The aim of this part of the work was to locate the biaxial strain in the (100) plane for which the mean nearest-neighbour distance of Sr2TiO4 (I4/mmm) equals 2.102 Å within a tolerance of 0.002 Å. The calculations were carried out with rigid-ion Morse in LAMMPS 22 Jul 2025. Since runs are possible only at -1.5, -0.75, 0, +0.75 and +1.5 %, the answer is restricted to these values.

An initial calculation at 0 % yields 2.120 Å. It is known that stretching a crystal usually moves its atoms apart. As the current result was too high, this pointed to -1.5 % as the next setting, and the run there gave 2.097 Å. Since the target falls between the values obtained at -1.5 % and 0 %, we chose -0.75 %, which lies between them, and obtained 2.108 Å. Between the neighbouring settings -1.5 % and -0.75 % the result passes the target of 2.102 Å, yet neither setting gives a value within the tolerance, so the search concluded without a match. The nearer result belongs to -1.5 % (2.097 Å), and interpolating linearly suggests the target would be met at about -1.16 %.